One candidate at a time, the longitudinal speed of sound is calculated with rev-vdW-DF2 in VASP until one of 11 crystals of the Cu3Au type gives 4.87 km/s within 0.07 km/s. Candidates and their volume per atom from prior calculations:

```
candidate	volume per atom (Å³)
LiGa3	16.603
NiPt3	14.334
NiPd3	13.986
LuGa3	18.274
Cu3Pt	12.719
MgGa3	18.429
TiZn3	14.785
Zn3Mo	14.188
Pd3Pt	14.998
PtRu3	13.942
YGa3	19.201
```

The choice of candidate relies on earlier results for crystals of the Cu3Au type, in which a larger volume per atom mostly came with a lower longitudinal speed of sound.

Starting with Pd3Pt, the longitudinal speed of sound comes out as 4.40 km/s.

Being below the target, this result points to a crystal with a smaller volume per atom. PtRu3, whose volume per atom is 13.942 Å³, gives 6.24 km/s.

A linear estimate through the last two points gives a volume per atom of about 14.728 Å³. Candidate TiZn3 (14.785 Å³) is nearest and gives 4.89 km/s.

The target was 4.87 km/s, and this crystal meets it. Search stopped after three runs.